We look for a crystal with a minimum direct gap of 2.91 eV, give or take 0.10 eV, among 10 crystals of space group Pmn2_1. The minimum direct gap is computed for one candidate after another, with TPSS in VASP 6.6.1. Before these calculations, all structures were relaxed with PBEsol.

We already have the mean atomic mass for all candidates, as listed below.

| candidate | mean atomic mass (u) |
|---|---|
| In2TeS | 97 |
| SnSiO4 | 35 |
| Li3VO4 | 17 |
| Ba2CdHgSe4 | 113 |
| Ba2CdHgTe4 | 137 |
| Li3AsO4 | 20 |
| HfTiO4 | 48 |
| Li3PO4 | 14 |
| Li3BiO4 | 37 |
| InCd2AgS4 | 72 |

In earlier results for crystals of space group Pmn2_1, the ones whose mean atomic mass is higher mostly have a minimum direct gap that is smaller, so the mean atomic mass is a useful guide here. The first candidate is InCd2AgS4, and its minimum direct gap comes out as 0.97 eV. Too low a value calls for a lower mean atomic mass. The candidate Li3AsO4, with 20 u, is calculated next and gives 4.79 eV. Drawing a straight line through the last two points, the target should sit at a mean atomic mass near 46 u. The closest remaining candidate is HfTiO4 at 48 u, which gives 3.64 eV. No candidate left to try has a mean atomic mass between 48 u and 72 u, which is where the results so far and the search rule place the wanted crystal. The search therefore ends without finding it. For reference, the closest value was 3.64 eV, for HfTiO4.